**A wanted effective electron mass among crystals of four elements**

Target: an effective electron mass of 0.7 mₑ, tolerance 0.1 mₑ, among 11 crystals of four elements. The calculations use LDA in the unnamed code and treat one candidate at a time.

Each candidate already has a calculated minimum direct gap. The values are these:

| candidate | structure | minimum direct gap (eV) |
|---|---|---|
| MgZn3Be2Se6 | P31m | 2.064 |
| YSc2In2N5 | Imm2 | 0.908 |
| Be2Cd2HgTe5 | R3m | 0.496 |
| Y2ScGaN4 | R-3m | 1.287 |
| SrSc2ZrO6 | R32 | 3.130 |
| Mg8Te2Se3S3 | P3m1 | 1.311 |
| Zr2SnPbO6 | Pmm2 | 1.689 |
| Y3GaInN5 | R3m | 1.464 |
| SrCaPb2O6 | I-42m | 0.306 |
| SrHfAl2O6 | I-42m | 3.202 |
| LaLuNb2O8 | C2 | 3.666 |

The choice follows a trend seen in earlier results for crystals of four elements. Those with a larger minimum direct gap mostly have a larger effective electron mass.

For LaLuNb2O8, the first candidate, the calculation gives 1.4 mₑ. Since the value is too high, we choose Zr2SnPbO6, whose minimum direct gap is smaller at 1.689 eV. Its result is 0.4 mₑ. From a straight line through the last two points, the target falls at a minimum direct gap of about 2.282 eV. We take MgZn3Be2Se6 (2.064 eV), the nearest one left, and get 0.1 mₑ. Contrary to the guide, the result for MgZn3Be2Se6 drifts from the target. The minimum direct gap is only part of the picture. Since the value is too low, we choose SrHfAl2O6, whose minimum direct gap is larger at 3.202 eV. Its result is 1.1 mₑ. The last two results, joined by a straight line, call for a minimum direct gap near 2.747 eV. Among the candidates left, SrSc2ZrO6 at 3.130 eV comes nearest and gives 0.7 mₑ. This is the crystal sought. The search takes five runs in all.